This search looks for the strain along [001] under uniaxial stress that brings the transverse strain of PdPtSi (half-Heusler) to 0.56 % within 0.10 %, using UPET with PET-MAD-S 1.6. The set of settings that can be run is fixed to -3, -1.5, +1.5 and +3 %.

Our first setting is +1.5 %, which gives −0.57 %. Running −1.5 % next gives 0.54 %. This setting was chosen because the value was too low and a crystal that is stretched in one direction usually shrinks across it. That is close enough to 0.56 %, and the search ends after two runs.